We look for a crystal among 9 crystals that contain lithium whose formation energy is -2.10 eV/atom, to within 0.08 eV/atom. Each candidate is calculated in turn, using PBEsol in VASP 6.6.1. The table below gives the mean nearest-neighbour distance of each candidate, taken from earlier calculations.

| candidate | mean nearest-neighbour distance (Å) |
|---|---|
| SrLi2Ta2O7 (I4/mmm) | 2.03 |
| LiSbS2 (Pmmm) | 2.45 |
| LiTa2AgO6 (R3) | 2.00 |
| NaLi3H4 (Pm-3m) | 2.12 |
| LiPd2Ge (Heusler) | 2.59 |
| Li2Cr3TeO8 (R-3m) | 1.99 |
| LiNbF3 (R-3c) | 1.93 |
| K3Li3AsP (R3m) | 2.77 |
| LiHfAlPd (F-43m) | 2.71 |

Among crystals that contain lithium, a larger mean nearest-neighbour distance mostly goes with a higher formation energy. The search uses this rule to choose the next candidate.

Candidate one is LiSbS2. Its calculated formation energy is -0.44 eV/atom.

Too high, so we move to a smaller mean nearest-neighbour distance. The candidate is Li2Cr3TeO8, at 1.99 Å. The calculation yields -1.85 eV/atom.

The target is lower than this result. A candidate with a smaller mean nearest-neighbour distance is therefore chosen. LiNbF3, at 1.93 Å, gives -2.07 eV/atom.

This crystal fulfils the target of -2.10 eV/atom. The search is complete.